A survey of point defects in crystals that contain nitrogen for a chosen maximum gap near the Fermi level

Calculations with r2SCAN in the unnamed plane-wave code are used to identify which of 10 point defects in crystals that contain nitrogen reaches a maximum gap near the Fermi level of 3.0 eV, within 0.1 eV, by taking the candidates one at a time. Each candidate's distance to the site's neighbours is available from earlier calculations, and the table that follows sets these values side by side.

```
candidate  crystal structure                      defect  mean distance to neighbours (Å)
Al3BN4                Cmc2_1  Ge-doped, cell of 64 atoms                            1.871
B3P2N                 Cmc2_1   S-doped, cell of 48 atoms                            1.897
Mg2PN3                Cmc2_1  Sb-doped, cell of 48 atoms                            2.415
Mg3N2               P6_3/mmc   C-doped, cell of 70 atoms                            2.092
ZnGeN2                Pna2_1  Si-doped, cell of 32 atoms                            2.255
SiGeSnN4              P2_1/m                     16.7% B                            1.615
Sc3InN4                 C2/m  Sn-doped, cell of 32 atoms                            2.236
Ge3N4                 P6_3/m                    8.33% Ag                            2.130
CuPN2                  I-42d                    12.5% Ge                            2.318
AlN              zinc blende   C-doped, cell of 54 atoms                            1.947
```

The choice of candidates is guided by what earlier results show for point defects in crystals that contain nitrogen, namely that those with a larger distance to the site's neighbours mostly have a smaller maximum gap near the Fermi level.

We start with Si-doped ZnGeN2, for which the calculation gives 0.7 eV.

Being below the target, the result points toward a smaller distance to the site's neighbours, so we calculate Ge-doped Al3BN4 (1.871 Å) and find 4.2 eV.

If the last two results are joined by a straight line, the target falls at a distance to the site's neighbours of about 2.003 Å. The nearest candidate still available is C-doped AlN, at 1.947 Å, with a result of 3.0 eV.

This is within the tolerance around the target of 3.0 eV, so the crystal sought has been found.